**Finding the share of Mo replaced by W at which TiFe8Mo3 (P3m1) reaches a target density**

The question here is at which share of Mo replaced by W the density of TiFe8Mo3 (P3m1) reaches 12.53 g/cm³, within 0.20 g/cm³. Calculations with LDA in GPAW are used to answer it. Within this work, runs are possible at 0, 33.3, 66.7 and 100 % and at no other settings.

At 33.3 %, the first run yields 10.57 g/cm³.

Since the value is too low and one run alone cannot show the direction, a second run follows at 66.7 %, giving 11.62 g/cm³.

The last two runs, joined by a straight line, place the target at about 96 %. At 100 %, the nearest setting to that, the result is 12.67 g/cm³.

This is within the tolerance, so the search ends here.